To find the share of Ti replaced by Hf at which Ti3WO8 (C222) has a lattice parameter b of 10.30 Å (within 0.04 Å), I did a series of MACE-MPA-0 runs with MACE 0.3.16. The set-up only allows runs at 0, 33.3, 66.7 and 100 %, so I can't check any intermediate values.

Starting at 33.3 %, I obtained 10.06 Å. This falls short of the target. With only one point it is unclear in which direction to move, so the next run was at 100 %, which gave 10.50 Å. Fitting a straight line to the last two runs points to about 70 %. The run at 66.7 %, as close to that as the settings allow, gave 10.30 Å. That falls within the tolerance, so no further runs were needed.